## Screening crystals that contain arsenic by volume per atom

Out of 11 crystals that contain arsenic, we look for one with a volume per atom of 27.4 Å³, within 0.6 Å³, and compute the volume per atom one candidate at a time with PET-OMat-S in UPET 0.3.1.

We already know the mean atomic mass of every candidate, so we list it here:

```
candidate          mean atomic mass (u)
MnCdAsCl (R3m)                     69.4
GaInAs2 (Fd-3m)                    83.6
Mn2AlAs (P2_1)                     52.9
MnSnAs2O8 (C2/m)                   37.6
GeAs2Te3S (Imm2)                   91.0
Ca2Y2As2C (P-6m2)                  60.0
Al4SbAsP2 (Pmm2)                   45.8
NbMoAs2 (P-6m2)                    84.7
InAsO4 (Cmmm)                      42.3
Ga4SbAs3 (P6_3mc)                  78.2
AlInAs2 (P-4m2)                    72.9
```

Here the mean atomic mass helps us. For crystals that contain arsenic, earlier results show that a higher mean atomic mass mostly means a larger volume per atom, so we pick candidates accordingly. We start with NbMoAs2, and its volume per atom comes out at 17.0 Å³. That lands too low. We choose GeAs2Te3S, which has a higher mean atomic mass of 91.0 u, and get 27.6 Å³. That matches what we want, so this crystal is our answer.